The question here is which of 11 crystals of space group P-3m1 has a longitudinal speed of sound of 5.96 km/s, to within 0.20 km/s. I calculated the longitudinal speed of sound of the candidates one after another with PBEsol, using VASP 6.6.1.

The table below gives the known mean atomic mass of every candidate.

```
candidate,mean atomic mass (u)
PdRu,103.7
Y2Se3,82.9
Sc5InN6,35.3
Sn3TeSe2,106.9
BaMg2Bi2,120.8
NaCrS2,34.8
Bi2O3,93.2
Y3Zn2Tl,100.3
Si3Sn,50.7
WMo3N4,66.0
AlAg,67.4
```

For crystals of space group P-3m1, previous results indicate that the longitudinal speed of sound is mostly lower when the mean atomic mass is higher. This guided my selection.

I started the search with Sn3TeSe2, whose longitudinal speed of sound came out as 3.83 km/s. This is too low, so I turned to a crystal with a lower mean atomic mass: AlAg, whose mean atomic mass is 67.4 u. It gave 4.47 km/s. With the result too low, I selected Sc5InN6, which has a lower mean atomic mass of 35.3 u. It yielded 8.82 km/s. Drawing a straight line through the two most recent points, I expect the target at a mean atomic mass of roughly 56.4 u. I therefore calculated Si3Sn, whose mean atomic mass of 50.7 u is the closest left, and obtained 5.96 km/s. The crystal thus meets the criterion, and the search was complete after four runs.